Finding a target density among crystals that contain niobium

Calculations with PBEsol in Quantum ESPRESSO are used to identify which of 9 crystals that contain niobium has a density of 7.3 g/cm³, to within 0.4 g/cm³. They are done one candidate at a time. The candidates and their known mean atomic mass are as follows.

\begin{tabular}{lrr}
\hline
candidate & structure & mean atomic mass (u) \\
\hline
ZrNbO4 & P-4m2 & 41 \\
Nb2W3 & I4/mmm & 147 \\
NbVIr6 & Fm-3m & 162 \\
Ta2Nb2V2C5N & Pm & 60 \\
Nb2Cu3Ag & P3m1 & 81 \\
ZrTaNb2N4 & P-6m2 & 64 \\
NbAlN2 & P-6 & 37 \\
Ti3NbO8 & P2/m & 30 \\
YScTaNbO8 & P2 & 45 \\
\hline
\end{tabular}

For crystals that contain niobium, earlier results indicate that a higher mean atomic mass mostly goes with a higher density, and the choice of candidates is guided by this.

The first candidate is ZrTaNb2N4, and its density comes out as 10.0 g/cm³.

The result exceeds the target. The next candidate therefore has a lower mean atomic mass: NbAlN2 (37 u), which gives 5.8 g/cm³.

The last two results indicate, by a linear estimate, a mean atomic mass of roughly 47 u. Among those left, YScTaNbO8 with 45 u is nearest, and its result is 6.2 g/cm³.

A straight line through the last two results puts the target at a mean atomic mass of about 67 u. Of the remaining candidates, Ta2Nb2V2C5N comes nearest (60 u), and it gives 9.2 g/cm³.

In total, four runs were carried out. Their results, like the rule used to choose candidates, indicate that the wanted crystal should have a mean atomic mass between 45 u and 60 u. Since no untried candidate lies within these bounds, the search stops at this point. The nearest value obtained was 6.2 g/cm³, for YScTaNbO8.